Among 10 films with (10-10) faces, one is to be found whose surface energy equals 2.2 J/m² within a tolerance of 0.1 J/m². The candidates are calculated one after another, with PBEsol in Quantum ESPRESSO 7.5. The following values of the mean nearest-neighbour distance are available from earlier calculations.

| candidate | crystal structure | film | mean nearest-neighbour distance (Å) |
|---|---|---|---|
| ZrHfC2(10-10) | R-3m | 4.7 Å | 2.149 |
| CuScO2(10-10) | R-3m | 5.5 Å | 1.820 |
| PdTe(10-10) | NiAs type | 7.2 Å | 2.721 |
| Sc2GaN3(10-10) | P-3m1 | 5.4 Å | 1.958 |
| Ti2NCl(10-10) | P-3m1 | 10.5 Å | 2.129 |
| ScAlN2(10-10) | R-3m | 4.4 Å | 1.931 |
| CsZrBr3(10-10) | P6_3/mmc | 13.8 Å | 2.927 |
| Co2NiSi6(10-10) | P-3m1 | 13.1 Å | 2.271 |
| Sn3Se2S(10-10) | P-3m1 | 7.2 Å | 2.714 |
| Ta5NbN6(10-10) | P-62m | 4.5 Å | 2.003 |

Among films with (10-10) faces, a larger mean nearest-neighbour distance has mostly been found to go with a lower surface energy. The choice of candidates is guided accordingly.

The first candidate is Sn3Se2S(10-10), and its surface energy is found to be 0.3 J/m².

This is too low, so a crystal with a smaller mean nearest-neighbour distance is taken next: ZrHfC2(10-10), whose mean nearest-neighbour distance is 2.149 Å. It gives 4.2 J/m².

As the result is too high, Co2NiSi6(10-10) is taken next, its mean nearest-neighbour distance of 2.271 Å being larger. The calculation gives 2.1 J/m².

The crystal sought has thus been found, after three runs.